Screening crystals that contain hafnium for a target band gap

Among 13 crystals that contain hafnium, one with a band gap of 3.9 eV, within 0.1 eV, is sought. The band gap is obtained with r2SCAN in GPAW 26.7.0, one candidate per run. The crystal structures were relaxed with PBE+D3(BJ) before these calculations.

Each candidate's mean atomic mass is known beforehand and is given in the table below.

```
candidate          mean atomic mass (u)
HfI2F2 (Cmmm)                        94
Hf5Se8S2 (P3m1)                     106
HfTiAs2Br2 (Pm)                      89
Hf3Te2SeS3 (P31m)                   107
Hf3Se2S4 (P-3m1)                     91
ZrHfBr7Cl (P1)                       86
HfSeS (C2/m)                         97
Hf2TiS6 (C2/m)                       66
HfTeSe (P-3m1)                      128
ZrHfCl8 (P2)                         55
ZrHf2S6 (R-3)                        71
HfSnSe3S (P3m1)                      94
Hf5Se8S2 (P-3m1)                    106
```

The candidates are crystals that contain hafnium. For such crystals that contain hafnium, earlier results link a higher mean atomic mass with a smaller band gap in most cases. The choice relies on this link.

1. Starting with HfTiAs2Br2, the result is 1.2 eV.
2. The value falls short of the target, so the search moves to a lower mean atomic mass. Hf2TiS6, at 66 u, gives 0.5 eV.
3. The result for Hf2TiS6 moved away from the target, against the rule of thumb, so mean atomic mass alone does not decide the outcome. The search continues. Since the value is below the target, a crystal with a lower mean atomic mass is chosen next. This is ZrHfCl8 (55 u), which gives 4.0 eV.

With this result the target of 3.9 eV is met, and the search stops after three runs.